**Crystals that contain nitrogen with a given density**

Which of 9 crystals that contain nitrogen has a density of 4.30 g/cm³, within 0.40 g/cm³? The density is calculated with r2SCAN in the unnamed code, one candidate at a time. The mean atomic mass is already known for each candidate:

| candidate | mean atomic mass (u) |
|---|---|
| HfTi3N4 (P-6m2) | 47.26 |
| Al6AsN5 (P31m) | 25.57 |
| AlGa7N8 (Cm) | 39.19 |
| HfTa3CN3 (Pm-3m) | 96.92 |
| Ta2CN (Cm) | 96.98 |
| ScAl3Ga2N6 (Cm) | 29.12 |
| ZnGeN2 (Pna2_1) | 41.51 |
| Al4GaB7N12 (P3m1) | 17.56 |
| ScIn2BN4 (P3m1) | 42.68 |

The candidates are crystals that contain nitrogen. Earlier results for crystals that contain nitrogen indicate that a higher mean atomic mass mostly comes with a higher density, and this guides which candidate is tried.

Ta2CN comes first and gives 14.51 g/cm³.

Too high: the search moves to a lower mean atomic mass, choosing ScAl3Ga2N6 (29.12 u). The result is 4.26 g/cm³.

The value lies within the tolerance, so this crystal is the answer to the search.